Selecting from crystals of space group P-4m2 that contain germanium by mean nearest-neighbour distance

Goal: among 11 crystals of space group P-4m2 that contain germanium, a crystal with a mean nearest-neighbour distance of 2.3654 Å (within 0.0300 Å). Each candidate was run singly with PET-OMAD-S in UPET. Known beforehand, the mean atomic mass of each candidate is listed below.

| candidate | mean atomic mass (u) |
|---|---|
| HfSi5Ge6 | 62.89 |
| SiGe2Pb | 95.14 |
| TaGe2Pb | 133.35 |
| SiGe7 | 67.06 |
| GeSnC14 | 22.47 |
| GePb3 | 173.56 |
| GeSnO4 | 42.56 |
| GeSnPbC | 102.64 |
| Si5Ge3 | 44.79 |
| GeSn2Pb4C | 143.86 |
| Ge2SnPb | 117.79 |

Earlier results for crystals of space group P-4m2 that contain germanium showed that those with a higher mean atomic mass mostly had a larger mean nearest-neighbour distance. This guided the choice of candidates. The first crystal calculated was Ge2SnPb, with a result of 2.6795 Å. Result too high. Moved to a lower mean atomic mass with SiGe7 (67.06 u): 2.4348 Å. From a straight line through the last two points, the target lay at a mean atomic mass of about 52.67 u. Si5Ge3, at 44.79 u, was the closest match left, and it gave 2.3805 Å. The search ended with Si5Ge3, whose result of 2.3805 Å met the target. Total: three runs.